Among 12 films that contain indium, the aim is to find one with an ionisation energy of 4.92 eV, within 0.03 eV, calculating one candidate at a time with r2SCAN in VASP. Prior to the calculations reported here, each structure was relaxed with PBEsol. Values of the band gap, known from earlier calculations, are collected below for all candidates.

| candidate | crystal structure | film | band gap (eV) |
|---|---|---|---|
| AlGaIn3P5(010) | Imm2 | 4.0 Å | 1.949 |
| Ba9GaIn2N9(0001) | – | 8 Å, In at the surface | 0.907 |
| In2PBr(100) | Pmn2_1 | 8.3 Å | 0.687 |
| InAlSb2(11-20) | R3m | 6.7 Å | 0.232 |
| InBr(010) | Cmcm | 6.0 Å | 2.692 |
| GaInSbAs(11-20) | P3m1 | 6.4 Å | 0.551 |
| GaInSbP(11-20) | P3m1 | 8.4 Å | 1.155 |
| GaInSbN(11-20) | P3m1 | 3.9 Å | 1.738 |
| In2IBr(110) | Amm2 | 9.8 Å | 1.575 |
| LiInTe2(11-20) | P3m1 | 11.3 Å | 1.325 |
| In2Te5(100) | I4/m | 12.0 Å | 1.217 |
| Al2GaInN4(010) | – | 12 Å, Ga at the surface | 1.720 |

As earlier results for films that contain indium show, those with a larger band gap tend to have a higher ionisation energy, which serves as a guide in choosing candidates.

The first candidate is LiInTe2(11-20), with an ionisation energy of 5.61 eV. The result is too high, so the next candidate should have a smaller band gap: In2PBr(100), at 0.687 eV, which gives 5.10 eV. Linear estimation from the last two results gives a band gap of about 0.462 eV. Of the remaining crystals, GaInSbAs(11-20), at 0.551 eV, lies nearest, and it yields 5.09 eV. Next comes InAlSb2(11-20), chosen for its smaller band gap of 0.232 eV because the last result was too high, and it yields 4.95 eV. The tolerance is satisfied, which identifies this crystal as the one the search was looking for.